**Search for the strain along [0001] under uniaxial stress at which Al3Pt2 (P-3m1) reaches a given density**

For Al3Pt2 (P-3m1), the strain along [0001] under uniaxial stress is varied until the density comes to 9.70 g/cm³ within 0.01 g/cm³. Runs use UPET 0.3.1 with PET-OMat-S. Each run must use one of the following settings: -2.4, -1.2, 0, +1.2 and +2.4 %.

At 0 %, the first calculation gives 9.61 g/cm³.

With the value too low, the search moves toward -1.2 % because stretching a crystal usually lowers its density. That run gives 9.66 g/cm³.

A straight line through the last two runs reaches the target at about -2.2 %. The nearest available setting, -2.4 %, gives 9.71 g/cm³.

The result lies within the tolerance of the target, and the search stops after three runs.